Finding the pressure that gives Te (Pm-3m) a chosen Fermi velocity

We want to know at which pressure the Fermi velocity of Te (Pm-3m) reaches 16.312 ×10⁵ m/s, within 0.030 ×10⁵ m/s. We answer this with PBEsol calculations in VASP. Runs are available at 0, 1, 2 and 4 GPa and at no other settings.

A first calculation at 0 GPa returns 16.019 ×10⁵ m/s. With the starting setting at the edge of what is available and its result below the target, the search can only proceed in one direction. It moves to 1 GPa, where the calculation returns 16.181 ×10⁵ m/s. At 2 GPa, the available setting closest to the linear estimate of 1.8 GPa from the last two runs, the result is 16.328 ×10⁵ m/s. That is within the tolerance, and the search stops here, after three runs in total.

Each of the runs above appears in the table below, in the order it was made.

| pressure (GPa) | mean Fermi velocity (×10⁵ m/s) |
|---|---|
| 0 | 16.019 |
| 1 | 16.181 |
| 2 | 16.328 |